This search looked for the pressure that gave ZnHgTeS (R3m) a minimum optical phonon frequency of 28.60 cm⁻¹, within 0.50 cm⁻¹. The minimum optical phonon frequency was calculated with PBE, using GPAW 26.7.0. The only settings at which runs could be carried out were 0, 2, 4, 6 and 8 GPa.

The search began at 8 GPa, with a result of 20.59 cm⁻¹. The value from the first run was too low, and that run had been made at one end of the range of settings. This left only settings on one side, and of these 4 GPa was run next, giving 27.62 cm⁻¹. Moving in the same direction, the next run was made at 0 GPa, further on than before. It gave 31.81 cm⁻¹. With the target between the results at 0 GPa and 4 GPa, the next setting was 2 GPa, between those two. The run gave 30.08 cm⁻¹. The search stopped with no setting inside the tolerance. Between the neighbouring settings 2 GPa and 4 GPa the result passed 28.60 cm⁻¹, but neither point was near enough. The closest was 4 GPa, which gave 27.62 cm⁻¹. Drawing a straight line between the two results gave roughly 3.2 GPa for the target.

For reference, the runs from this section were collected in the following table in the order they were made.

```
pressure (GPa),min. optical phonon at Γ (cm⁻¹)
8,20.59
4,27.62
0,31.81
2,30.08
```